Searching crystals that contain indium for a crystal with a given maximum zone-centre phonon frequency without LO shift

Among 10 crystals that contain indium, the search looks for one with a maximum zone-centre phonon frequency without LO shift of 470.19 cm⁻¹, within 20.00 cm⁻¹. Each candidate is calculated separately with SevenNet-0 in SevenNet 0.13.0.

Earlier calculations give the volume per atom of each candidate, listed below.

| candidate | structure | volume per atom (Å³) |
|---|---|---|
| LiInIr4O8 | F-43m | 12.498 |
| Ga2In5As6P | R3m | 27.440 |
| ScInCu2O4 | P312 | 13.676 |
| Li6In5Sn | P3m1 | 20.914 |
| InC | wurtzite | 17.479 |
| GaIn6Sb7 | R3m | 35.604 |
| In2Ni3Pd | I4mm | 15.698 |
| In8Cu5Au3 | P-3m1 | 20.630 |
| Sc2Al3InCu3O12 | Cm | 11.209 |
| In3Co | P6_3/mmc | 24.201 |

Among crystals that contain indium, a larger volume per atom mostly goes with a lower maximum zone-centre phonon frequency without LO shift, according to earlier results. This guides the choice of candidates.

For Ga2In5As6P, the first candidate, the result is 297.07 cm⁻¹.

To raise the result, the search moves to a smaller volume per atom, choosing Li6In5Sn (20.914 Å³). Its result is 248.80 cm⁻¹.

The result for Li6In5Sn moved away from the target, against the rule of thumb, so volume per atom is not all that counts. The search continues. Since the value is below the target, a crystal with a smaller volume per atom is chosen next. This is LiInIr4O8, at 12.498 Å³, and it gives 461.15 cm⁻¹.

The value meets the target 470.19 cm⁻¹ within the tolerance, so this crystal is the result of the search.